## Matching a target band gap within crystals of space group Cm

A crystal is sought among 16 crystals of space group Cm whose band gap lies within 0.200 eV of 5.645 eV. The candidates are calculated in turn with HSE06@PBE, run in GPAW. The structures used here come from an earlier relaxation with PBE.

Known mean atomic masses of the candidates:

\begin{tabular}{lr}
\hline
candidate & mean atomic mass (u) \\
\hline
Zn2CdHgTe4 & 119.27 \\
AlB4SbAs4 & 49.17 \\
Sr3CaLiGaAs4 & 67.93 \\
MgCdSn3Se5 & 88.77 \\
AlGa2B3P6 & 32.06 \\
Cd5Te2Se2S & 100.73 \\
CdSn2O3 & 66.30 \\
Cd6Te5S & 112.04 \\
Ga4AsP3 & 55.84 \\
Al5BP6 & 27.63 \\
Ba3SrBr4O2 & 85.12 \\
Si4Ge & 36.99 \\
ZnCdHgTe3 & 126.86 \\
LaY2AlO6 & 43.97 \\
Al2Ga3InP6 & 46.98 \\
Na3LiC2O6 & 16.33 \\
\hline
\end{tabular}

For crystals of space group Cm, earlier results suggest that a higher mean atomic mass usually comes with a smaller band gap, so the choice follows that trend. The calculation for Si4Ge, the first candidate, gives a band gap of 1.132 eV. This is too low, so a crystal with a lower mean atomic mass is taken next: Al5BP6, with 27.63 u. It gives 1.841 eV. The result is below the target. The next candidate should have a lower mean atomic mass, and Na3LiC2O6 (mean atomic mass 16.33 u) gives 5.617 eV. Since this value is within the tolerance of the target, the crystal is the one sought, found after three runs.